# A worked search: matching a target ionisation energy among sheets that contain hafnium

The task is to pick, from 11 sheets that contain hafnium, the one whose ionisation energy is 7.25 eV within 0.04 eV. We work through the candidates one by one, using PBE0@PBE in GPAW. Before these calculations, the crystal structures had been relaxed with a different method, PBE+D3(BJ). The following table collects the band gap of each candidate from earlier calculations.

```
candidate                    form  band gap (eV)
HfS2                 single layer          2.797
ZrHf3Se4S4           single layer          2.211
ZrHf2Se6                 3 layers          1.756
HfNCl                    2 layers          4.028
Zr2HfSe6                 2 layers          1.772
Hf3Se2S4                 2 layers          2.174
HfSeS       turned 180°, S over S          2.132
HfSn2Se6             single layer          1.677
ZrHfSeS3             single layer          2.394
ZrHfSe4              single layer          1.832
ZrHfSe2S2            single layer          2.105
```

Among sheets that contain hafnium, earlier results show that the ionisation energy is mostly higher when the band gap is larger. This guides our choice of candidate. The first candidate is ZrHfSeS3, and its ionisation energy comes out as 6.85 eV. Since the value falls short, we look for a larger band gap. HfS2 has 2.797 eV, and its result is 7.24 eV. After two runs, we have our answer: HfS2, with 7.24 eV, meets the target of 7.25 eV.